Searching crystals that contain cadmium for a chosen Debye temperature

Which of 9 crystals that contain cadmium has a Debye temperature of 328 K, within 3 K? To find out, we calculate the Debye temperature with PET-OMat-S in UPET, one candidate at a time.

Each candidate's mean atomic mass is known in advance, as the table shows:

| candidate | structure | mean atomic mass (u) |
|---|---|---|
| Cd4TeSeS2 | Cm | 90.0 |
| ZnCd4Te4Se | R3m | 110.4 |
| ZnCdTe2 | R3m | 108.2 |
| Cd3Ni | Cu3Au type | 99.0 |
| Zn2CdSe2S | I-4m2 | 72.2 |
| MnCdSe2 | Cm | 81.3 |
| CdCoF4 | Cmmm | 41.2 |
| CaCdSeS | Pmm2 | 65.9 |
| CdTe | wurtzite | 120.0 |

Earlier results for crystals that contain cadmium offer a useful guide: those with a higher mean atomic mass mostly have a lower Debye temperature. Our first calculation, for ZnCd4Te4Se, gives 168 K. Since the value falls short, we look for a lower mean atomic mass and choose CdCoF4, with 41.2 u. Its result is 327 K. That settles it: this crystal is the one we were after.